Which of 14 films with (100) faces has an ionisation energy of 5.097 eV, to within 0.200 eV? To answer this, candidates are calculated one after another with PBE in VASP. The calculations were performed on structures that had been relaxed with PBEsol beforehand.

Values of the band gap from earlier calculations are listed below for all candidates.

```
candidate	crystal structure	film	band gap (eV)
Ga2O3(100)	C2/m	17.9 Å	2.25
MgZn4S5(100)	I-4	12.8 Å	1.71
SiGeO4(100)	Pmn2_1	8.3 Å	1.17
CsRbO2(100)	Imm2	8.4 Å	0.91
Al2GaInN4(100)	I-4	4.6 Å	0.86
HgSO4(100)	Pmn2_1	9.8 Å	1.51
Al2GaAs3(100)	Imm2	8.0 Å	1.07
Si3Sn(100)	Pmma	7.9 Å, H-capped	0.95
Ti2CO2(100)	I-4m2	9.8 Å	0.19
BaSrHf2O6(100)	I-42m	11.6 Å	3.70
Si3GeC2(100)	Imm2	9.4 Å	0.56
TiSiO4(100)	Cmmm	9.4 Å	0.73
SrZnNF(100)	P4/nmm	5.5 Å	0.73
HfSnO4(100)	Cmmm	13.6 Å	1.51
```

In earlier results for films with (100) faces, the crystals with a larger band gap mostly also have a higher ionisation energy. The search makes use of this. For SiGeO4(100), the first candidate, the ionisation energy comes out as 6.852 eV. Since the result is too high, the search moves to a smaller band gap. The candidate Ti2CO2(100), whose band gap is 0.19 eV, gives 4.336 eV. A straight line through the last two results puts the target at a band gap of about 0.49 eV. Of the remaining candidates, Si3GeC2(100) comes closest, at 0.56 eV, and gives 5.268 eV. This result matches the target within the tolerance, so the crystal is the one being looked for. The search required three runs.